Suppose we need InAs (zinc blende) with a uniaxial stress of −0.7 GPa, within 0.1 GPa. Which strain along [111] under uniaxial stress achieves this? Calculations with LDA in Quantum ESPRESSO will tell. Calculations are available only at the following settings: -1.5, -0.75, +0.75 and +1.5 %.

The first run, at +0.75 %, gives 0.7 GPa. The value so far is too high. Because more stretching needs more tensile stress, the next setting should lie on the side this indicates, so we try −0.75 %. It gives −0.7 GPa. Since this result is within the tolerance of the target, no further run is needed.